## Selecting from films that contain boron by net spin moment per atom

The goal is a net spin moment per atom of 0.106 μB, within 0.020 μB. We test 10 films that contain boron one by one, using PBEsol in Quantum ESPRESSO.

Known values of density of states near the Fermi level from earlier calculations:

```
candidate          crystal structure                     film  DOS within 0.2 eV of the Fermi level (states/eV per atom)
Fe4B3(001)                      C2/c                    7.4 Å                                                      0.699
Fe3Ni5Pd2B10(010)                  –   7 Å, Pd at the surface                                                      0.444
MnCoB2(100)                   Pmn2_1                    6.0 Å                                                      0.493
Cr2Mo5B14(11-20)                   –  11 Å, Cr at the surface                                                      0.453
Mg2MnB6(001)                    C2/m                   18.4 Å                                                      0.319
FeCoMoB4(001)                      –  12 Å, Fe at the surface                                                      0.351
Ga2Fe5B3(001)                      –   7 Å, Ga at the surface                                                      0.708
Ga2Fe3B10(010)                     –   8 Å, Ga at the surface                                                      0.254
Fe2MoB4(001)                    Immm                    6.3 Å                                                      0.569
MnCoMoB4(001)                      –  12 Å, Mn at the surface                                                      0.426
```

Among films that contain boron, those with a higher density of states near the Fermi level mostly have a larger net spin moment per atom, according to earlier results. The search uses this trend. The search begins with Ga2Fe5B3(001), which gives 0.648 μB. Since the value is too high, we try MnCoMoB4(001). Its density of states near the Fermi level of 0.426 states/eV per atom is lower. The result is 0.142 μB. This is too high, so a crystal with a lower density of states near the Fermi level is next: FeCoMoB4(001), with 0.351 states/eV per atom. It gives 0.205 μB. Against expectation, FeCoMoB4(001) moved the result away from the target. Density of states near the Fermi level is only part of the picture. The search continues. Since the value is too high, we try Mg2MnB6(001). Its density of states near the Fermi level of 0.319 states/eV per atom is lower. The result is 0.269 μB. Mg2MnB6(001) breaks the rule of thumb. Its result lies further from the target. Other factors besides density of states near the Fermi level matter. The search continues. Since the value is too high, we try Ga2Fe3B10(010). Its density of states near the Fermi level of 0.254 states/eV per atom is lower. The result is 0.094 μB. This crystal is the one sought, and the search stops.